### Search over biaxial strain in the (001) plane for a set volume per atom of BaNi3O4 (Cmmm)

Target: a volume per atom of 14.99 Å³ for BaNi3O4 (Cmmm), within 0.02 Å³. To get there, the biaxial strain in the (001) plane is changed and each run is calculated in the chgnet package with CHGNet 0.3.0. The available settings are -4.5, -3, -1.5 and 0 %, and no others can be run.

Run 1, at 0 %, yields 15.13 Å³. So far the value is too high. Known from physics: stretching a crystal usually gives it more volume. Next run uses −3 % and gives 14.90 Å³. Drawing a straight line through the two latest results points to roughly −1.8 %. At −1.5 %, the nearest setting, the value is 15.00 Å³. That is within the tolerance of the target, so the search stops here.